# A target net spin moment per atom among crystals that contain lithium

The aim is to find, among 8 crystals that contain lithium, a crystal whose net spin moment per atom is 1.3 μB within 0.1 μB. Each candidate is calculated in turn with PBE in FLEUR. Earlier calculations give the density of states near the Fermi level of each candidate, as listed below.

| candidate | DOS within 0.2 eV of the Fermi level (states/eV per atom) |
|---|---|
| LiFeNiPt (Pmmm) | 0.69 |
| LiCoO2 (P4/mmm) | 0.57 |
| Li3Mn2Zn3 (P4mm) | 0.63 |
| LiGd2ZnIn2 (P-6m2) | 0.74 |
| Li2HfCoP2 (P-4m2) | 0.35 |
| LiDyS2 (R-3m) | 3.52 |
| LiCo3C (Pm-3m) | 0.99 |
| Li2VTe2 (P-4m2) | 0.49 |

Within crystals that contain lithium, density of states near the Fermi level and net spin moment per atom mostly rise together in earlier results, with a higher density of states near the Fermi level giving a larger net spin moment per atom. This guides which candidate comes next. Calculated first, LiCoO2 gives a net spin moment per atom of 0.6 μB. Since the value is too low, LiCo3C follows, with its higher density of states near the Fermi level of 0.99 states/eV per atom. The result is 0.4 μB. LiCo3C goes the wrong way, which shows that density of states near the Fermi level is not all that matters. The search continues from here. Since the value is too low, LiDyS2 follows, with its higher density of states near the Fermi level of 3.52 states/eV per atom. The result is 1.2 μB. This crystal meets the target within the tolerance, which ends the search.